# The strain along [001] under uniaxial stress at which AlSb (zinc blende) reaches the wanted mean nearest-neighbour distance

Our aim was to tune the strain along [001] under uniaxial stress until the mean nearest-neighbour distance of AlSb (zinc blende) came within 0.0007 Å of 2.6755 Å. All runs were done in VASP 6.6.1 with PBEsol. Only the settings -1.5, 0, +1.5 and +3 % were possible for the runs.

The first run, at 0 %, gives 2.6710 Å. Our current value is too low. From physics we expect that stretching a crystal usually moves its atoms apart. Following that, we chose +1.5 %, and it gave 2.6757 Å. That lies within the tolerance of the target, so no more runs are needed.